For Al4GaAs5 (R3m), we seek the biaxial strain in the (0001) plane at which the minimum direct gap comes to 1.13 eV within 0.03 eV, using PBE calculations in VASP. Calculations are available only at 0, +1.2, +2.4 and +3.6 %, so the answer must be chosen from these settings.

The first run, at +3.6 %, gives 0.48 eV. A value below the target at the extreme first setting leaves only the settings on one side. Of these, +1.2 % comes next and yields 0.91 eV. A straight line through the two latest results gives about 0.0 % for the target. The nearest available setting, 0 %, yields 1.12 eV. The result is within the tolerance, which ends the search after three runs.